I had 9 point defects in crystals that contain aluminium and wanted one with a substitution energy of 3.5 eV, give or take 0.1 eV. Using PBEsol in the unnamed plane-wave code, I calculated the substitution energy for one candidate after another. The table below lists the change in volume per atom for every candidate, taken from earlier calculations.

<table>
<tr><th>candidate</th><th>crystal structure</th><th>defect</th><th>change in volume (%)</th></tr>
<tr><td>Ti2AlN</td><td>P6_3/mmc</td><td>Ga-doped, cell of 32 atoms</td><td>-0.2</td></tr>
<tr><td>AlIn3P4</td><td>P-42m</td><td>Pb-doped, −2.4% biaxial strain in the (001) plane, cell of 32 atoms</td><td>2.0</td></tr>
<tr><td>ScZnAlO4</td><td>R3m</td><td>Cu-doped, −3% biaxial strain in the (0001) plane, cell of 28 atoms</td><td>0.2</td></tr>
<tr><td>ScAl2</td><td>cubic Laves</td><td>Hf-doped, cell of 24 atoms</td><td>-0.7</td></tr>
<tr><td>AlGaAsN</td><td>P3m1</td><td>Be-doped, −1% biaxial strain in the (0001) plane, cell of 36 atoms</td><td>-0.6</td></tr>
<tr><td>AlPt</td><td>P2_13</td><td>Sn-doped, cell of 32 atoms</td><td>2.6</td></tr>
<tr><td>AlAu4</td><td>R-3m</td><td>Ga-doped, cell of 35 atoms</td><td>0.1</td></tr>
<tr><td>AlGa3In2N6</td><td>P3m1</td><td>Zn-doped, cell of 48 atoms</td><td>-1.4</td></tr>
<tr><td>TiAl4Mo</td><td>C2/m</td><td>W-doped, cell of 24 atoms</td><td>0.0</td></tr>
</table>

Among point defects in crystals that contain aluminium, earlier results suggest that a larger change in volume per atom mostly goes with a higher substitution energy. That gave me a way to choose.

I began with Ga-doped Ti2AlN and got -0.2 eV. The value is too low, so the next candidate has a larger change in volume per atom: Sn-doped AlPt, at 2.6 %, giving 3.5 eV. This is the crystal I was looking for, and the search ends after two runs.